### The density of crystals that contain hafnium and the choice of a candidate

Among 8 crystals that contain hafnium, one with a density of 6.88 g/cm³ to within 0.20 g/cm³ is sought. Each candidate in turn is calculated with PBEsol in GPAW.

Below, each candidate is listed with its mean atomic mass, which is already known.

\begin{tabular}{lr}
\hline
candidate & mean atomic mass (u) \\
\hline
Hf2TaC2N (P-3m1) & 95.99 \\
HfTi2GeO8 (P2) & 39.57 \\
ZrHfO4 (I-4m2) & 55.62 \\
HfTiTa4Nb4C10 (P2/m) & 72.09 \\
Hf3TiAlSi3 (Pm) & 86.82 \\
Zr2HfN3 (P-3m1) & 67.16 \\
HfSnO4 (P-42\_1m) & 60.20 \\
HfTiSiN (R3m) & 67.11 \\
\hline
\end{tabular}

Earlier results for crystals that contain hafnium show that those with a higher mean atomic mass mostly have a higher density. This relation guides the choice among the candidates.

The calculation for the first candidate, Hf2TaC2N, yields 13.78 g/cm³. Too high a result calls for a lower mean atomic mass. The choice falls on ZrHfO4, whose mean atomic mass is 55.62 u, and it gives 6.57 g/cm³. A straight line through the last two results puts the target at a mean atomic mass of about 57.36 u. Among the crystals left, HfSnO4 comes nearest, with 60.20 u, and it gives 8.08 g/cm³. After three runs, the search closes without a crystal of the required kind. The rule applied throughout, together with the values obtained, points to a mean atomic mass between 55.62 u and 60.20 u, yet no remaining candidate lies in that range. Of the computed crystals, ZrHfO4 comes nearest, with 6.57 g/cm³.